Exercise: at which pressure does the minimum direct gap of Na2Cd3Te4 (P-43m) reach 1.710 eV, within 0.007 eV? We answer this with calculations using HSE06@PBE in GPAW 26.7.0. The structures used here come from an earlier relaxation with PBEsol. The allowed settings are 0, 0.5, 1 and 1.5 GPa. We cannot run a calculation at any other setting.

Start with 1.5 GPa. The calculation returns 1.797 eV.

Step 2. The value from the first run is too high. That run used an end setting, so all remaining settings lie on one side of it. We take 1 GPa next. The result is 1.754 eV.

A linear estimate from the last two runs gives about 0.49 GPa. The nearest available setting is 0.5 GPa. There we get 1.709 eV.

This meets the target of 1.710 eV within the tolerance. The search took three runs.